At which biaxial strain in the (010) plane does the volume per atom of Ge3Se4O2 (P1) reach 22.88 Å³, within 0.06 Å³? Calculations with PBEsol in the unnamed code should answer this. Calculations can be done at -2.4, -1.2, 0, +1.2 and +2.4 % and at no other setting.

A first run at −1.2 % comes out at 22.20 Å³.
The value so far is too low. Since stretching a crystal usually gives it more volume, the next setting to try is 0 %. It gives 22.51 Å³.
The last two runs, joined by a straight line, point to about +1.4 %. So the next run is at +1.2 %, the nearest setting available, and it gives 22.84 Å³.
Good enough. The search is finished.